# Adjustment of the pressure of Tl (diamond) by variation of volume per atom

Calculations with RPBE in VASP 6.6.1 were used to establish at which volume per atom the pressure of Tl (diamond) comes to 1.7 GPa, with a tolerance of 0.1 GPa. Only the settings 43.358, 45.329, 47.3, 49.271, 51.242, 53.213 and 55.183 Å³ can be used for the runs.

An initial calculation at 53.213 Å³ resulted in -0.6 GPa. Because a smaller volume means a higher pressure, a result that is too low indicates on which side the next setting lies. 47.3 Å³ was therefore run, giving 0.5 GPa.

From a straight line through the last two points, the target is expected at approximately 40.8 Å³, so the nearest available setting, 43.358 Å³, was used next, giving 1.8 GPa. This is within the tolerance of the target, and the search was ended after three runs.

The runs are summarised below in chronological order.

```
volume per atom (Å³)  pressure (GPa)
53.213                          -0.6
47.3                             0.5
43.358                           1.8
```